For Cu2WP2Cl2 (Fmm2), the aim is a mean nearest-neighbour distance of 2.2924 Å, within 0.0005 Å. The number of layers is varied, and each setting is calculated with SevenNet-0+D3(BJ) in SevenNet. The accessible settings are limited to 1, 2, 3 and 4 layers.

The initial run is made at 4 layers and gives 2.2822 Å.

The first run used an extreme setting, and its value was too low. Only settings on one side therefore remain. The next run uses 3 layers. It gives 2.2836 Å.

Since the last step fell short, the setting is pushed further to 2 layers. The result is 2.2864 Å.

The direction was correct, but the step was too short. The search continues at 1 layer, which yields 2.2922 Å.

This meets the target of 2.2924 Å within the tolerance. Four runs were needed in total.

The table below lists all runs described above. They appear in the order in which they were made.

```
layers  mean nearest-neighbour distance (Å)
4                                    2.2822
3                                    2.2836
2                                    2.2864
1                                    2.2922
```